The question here is at which strain along [0001] under uniaxial stress the mean nearest-neighbour distance of Zn4CdS5 (R3m) reaches 2.3556 Å, within 0.0010 Å. Calculations with PET-MAD-S 1.6 in UPET are used to answer it. Calculations are available only at the following settings: 0, +0.75, +1.5 and +2.25 %.

At 0 %, the first run gives 2.3493 Å. The value so far is too low. Since stretching a crystal usually moves its atoms apart, the next setting to try is +0.75 %, which gives 2.3556 Å. Since this agrees with 2.3556 Å within the tolerance, the search is complete after two runs.